Tuning the band gap of AlGa3O6 (Cm) through the pressure

This search looks for the pressure that gives AlGa3O6 (Cm) a band gap of 2.673 eV, within 0.020 eV. Each run is a calculation with PBE in Quantum ESPRESSO 7.5. Runs were possible at a fixed set of values, namely 0, 2.5, 5, 7.5 and 10 GPa.

We start at 0 GPa. The result is 2.465 eV. The first result, from an end of the range, was too low. All remaining settings lie on one side of it. The next choice is 2.5 GPa. That run returns 2.575 eV.

A linear estimate from the last two runs puts the target near 4.7 GPa. We run at 5 GPa, the nearest setting. The result is 2.679 eV. That counts as a match for 2.673 eV. The search stops after three runs.